This section reports on a search for the pressure at which Zr4WSi5 (R-3m) attains a density of 6.12 g/cm³, with a tolerance of 0.01 g/cm³. All runs use MACE-MPA-0 in MACE 0.3.16. It should be noted that results can be obtained only at 0, 2, 4 and 6 GPa.

The initial run was made at 4 GPa and produced 6.33 g/cm³.

The value obtained so far is too high. Since pressure raises the density, the next run was made at 2 GPa, which gives 6.23 g/cm³.

A straight line through the last two runs reaches the target at about −0.2 GPa. The nearest available setting is 0 GPa, which gave 6.13 g/cm³.

This value agrees with the target of 6.12 g/cm³ within the tolerance, and the search ends here.

For reference, all runs reported so far are summarised in the table below, in order of execution.

```
pressure (GPa)  density (g/cm³)
4                          6.33
2                          6.23
0                          6.13
```